### Determination of the strain along [1-100] under uniaxial stress at which TiAs (P6_3/mmc) attains a target volume per atom

The strain along [1-100] under uniaxial stress at which the volume per atom of TiAs (P6_3/mmc) reaches 17.346 Å³, within 0.005 Å³, was sought by calculations at the PBE level with VASP. Calculations can be performed only at the following settings: -1.5, -1, -0.5 and 0 %.

Initially, 0 % was used, and 17.453 Å³ was obtained. A value that is too high has been obtained up to this point. Since stretching a crystal usually gives it more volume, the setting -1 % is selected next, and the result is 17.380 Å³. A linear estimate from the two most recent runs gives about -1.47 %. Since -1.5 % is the nearest available setting, it was used. The result was 17.343 Å³. This lies within the tolerance, and the search is ended.